Using PBE in VASP, runs at several settings of strain along [11-20] under uniaxial stress are made until the density of Cs2CrAgCl6 (P-3m1) lies within 0.004 g/cm³ of 3.342 g/cm³. Runs can be done only at -2, -1, 0, +1 and +2 %.

Starting at 0 %, the result is 3.385 g/cm³. Next step: +1 %, chosen because the value is too high and stretching a crystal usually lowers its density. This run gives 3.364 g/cm³. From the last two runs, a linear estimate gives about +2.0 %. Of the settings available, +2 % is nearest: 3.344 g/cm³. That result is close enough to the target of 3.342 g/cm³, and the search stops after three runs.